Our goal is a lattice parameter b of 6.325 Å for Pb2TeSe (Pmmm), within 0.003 Å, and the setting we can change is the share of Se replaced by S. We find it by running HISS calculations in the unnamed plane-wave code. It helps to know from the start that runs are possible only at 0, 33.3, 66.7 and 100 % and at no setting in between.

To start, we run the calculation at 66.7 %. It gives 6.302 Å. The result is lower than we want, but one run cannot tell us the direction to take. We therefore make a second run at 100 %, which gives 6.283 Å.

A linear estimate from the last two runs puts the target at about 26 %. The nearest setting we can use is 33.3 %, which gives 6.325 Å. We have reached 6.325 Å within the tolerance, and the search ends here.